Target: a minimum direct gap of 1.523 eV ± 0.030 eV, sought among 8 crystals that contain copper. Each candidate is a separate r2SCAN calculation in the unnamed code. Earlier calculations give the following values of volume per atom for the candidates:

```
candidate      structure  volume per atom (Å³)
Cu2AgPSe4          I-42m                21.755
GaCuTeSe      I2_12_12_1                24.531
LiCuB2C2           P-3m1                 7.825
AlGaCu2SeS3           P1                19.229
CdCu2SiTe3Se          Cm                26.532
In2Cu2SeS3            C2                21.998
GaCu2BSe4            I-4                19.294
HfCu2Se3            C2/m                20.890
```

Earlier work on crystals that contain copper suggests that their volumes per atom and minimum direct gaps mostly move in opposite directions, a larger volume per atom going with a smaller minimum direct gap. That guided the selection here. A first calculation for CdCu2SiTe3Se returns 0.659 eV. Too low. Moving to a smaller volume per atom, the search takes GaCu2BSe4, at 19.294 Å³, which returns 1.291 eV. As the result falls short of the target, the next candidate has a smaller volume per atom. AlGaCu2SeS3 (19.229 Å³) yields 1.509 eV. As this is close enough to the target of 1.523 eV, no further crystals were examined.